The goal is a Debye temperature of 363.94 K, within 6.00 K, and the candidates are 9 crystals of space group P2/m. Calculations with MACE-MPA-0 in MACE 0.3.16 are done for one candidate at a time.

The table below lists the volume per atom of every candidate, taken from earlier calculations.

| candidate | volume per atom (Å³) |
|---|---|
| CoRu | 12.498 |
| NbMoAs4 | 17.555 |
| IrMo3O8 | 11.908 |
| Ni3Cu2Ag3Sn4 | 17.827 |
| NiPtRu2 | 13.716 |
| Ti3Nb2Ru5 | 15.152 |
| AlInCu2O4 | 12.272 |
| CaAl2C2 | 14.699 |
| TaMoAs4 | 17.660 |

In earlier results for crystals of space group P2/m, the volume per atom and the Debye temperature mostly move in opposite directions, so that a larger volume per atom tends to mean a lower Debye temperature. The candidates are picked with this in mind.

1. The search begins with CoRu. Its Debye temperature is 522.20 K.
2. The result is above the target. We therefore move to a crystal with a larger volume per atom, namely Ti3Nb2Ru5 (15.152 Å³), which gives 366.45 K.

With this result, the search for a crystal near 363.94 K is complete.